At which share of Pb replaced by Sn does the formation energy of LaPb3 (Cu3Au type) reach -0.58 eV/atom, within 0.01 eV/atom? Calculations with PET-OMAD-S in UPET answer this. We can run the calculation at 0, 33.3, 66.7 and 100 % only.

The calculation at 33.3 % comes first. It gives -0.44 eV/atom. The value is above the target. The direction is not yet known. A second run at 100 % gives -0.58 eV/atom. This is within the tolerance of the target value. We stop here after two runs.